### Locating the biaxial strain in the (001) plane at which BaSrHfSnO6 (P4_2/mmc) reaches a set density

The task is to find the biaxial strain in the (001) plane that puts the density of BaSrHfSnO6 (P4_2/mmc) at 7.38 g/cm³, with a tolerance of 0.03 g/cm³. We calculate with PBEsol, using VASP. The available settings are -4.5, -3, -1.5 and 0 %. There are no runs at any other setting.

First run, at -1.5 %: 7.55 g/cm³.

Current value: too high. The physics says that stretching a crystal usually lowers its density, so the next setting is 0 %, and it yields 7.38 g/cm³.

Inside the tolerance. The search finishes after two runs.